The aim is to find which of 9 crystals of space group R3m that contain iodine has a maximum zone-centre phonon frequency without LO shift of 195.8 cm⁻¹, within 8.0 cm⁻¹. The maximum zone-centre phonon frequency without LO shift is calculated for one candidate at a time with PBEsol in Quantum ESPRESSO. The following values of the mean nearest-neighbour distance come from earlier calculations on the candidates.

| candidate | mean nearest-neighbour distance (Å) |
|---|---|
| BaSrAsI | 3.22 |
| CsGeI3 | 3.04 |
| BaSrIN | 2.87 |
| Cd2PI | 2.59 |
| BaSrPI | 3.17 |
| KIO3 | 2.06 |
| Hg2AsI | 2.67 |
| ZnCdAsI | 2.53 |
| Zn2PI | 2.39 |

The candidates are crystals of space group R3m that contain iodine. For such crystals of space group R3m that contain iodine, earlier results link a larger mean nearest-neighbour distance with a lower maximum zone-centre phonon frequency without LO shift in most cases. The choice relies on this link.

The first candidate is ZnCdAsI, with a maximum zone-centre phonon frequency without LO shift of 256.1 cm⁻¹. The result is too high, so the next candidate has a larger mean nearest-neighbour distance: Hg2AsI, at 2.67 Å. It gives 193.4 cm⁻¹. The result matches the target of 195.8 cm⁻¹ within the tolerance, so this crystal is the one sought.